Calculations in GPAW 26.7.0 with PBE+D3(BJ) give the lattice parameter b of one candidate at a time. The search covers 14 crystals of space group P2/m. The target is 3.82 Å, within 0.04 Å.

Each candidate comes with a known mean atomic mass:

| candidate | mean atomic mass (u) |
|---|---|
| ZrPtTe2Se2 | 116.6 |
| NbAlAs2Cl2 | 56.8 |
| PtSnSe4 | 104.9 |
| GeSnSe2S2 | 68.9 |
| NbVSe4 | 76.6 |
| TaVTe4 | 123.7 |
| InCuCl4 | 53.4 |
| ZrHf2SnTe8 | 132.3 |
| BiSbTe3 | 142.7 |
| BiSbTeSe2 | 123.3 |
| TiPtSe2S2 | 77.5 |
| NbSbSe4 | 88.4 |
| Ga4Se3S3 | 61.2 |
| Mo2Se3S | 76.8 |

Earlier results for crystals of space group P2/m show a trend. Those with a higher mean atomic mass mostly have a larger lattice parameter b. This guides the choice.

For BiSbTeSe2, the first candidate, the calculation gives 4.16 Å. The value is above the target. Next is NbSbSe4, with a lower mean atomic mass of 88.4 u. It gives 3.67 Å. By a straight line through the last two points, the target needs a mean atomic mass near 99.1 u. PtSnSe4 is closest, at 104.9 u, and gives 3.82 Å. It meets the tolerance. This crystal is the answer, found after three runs.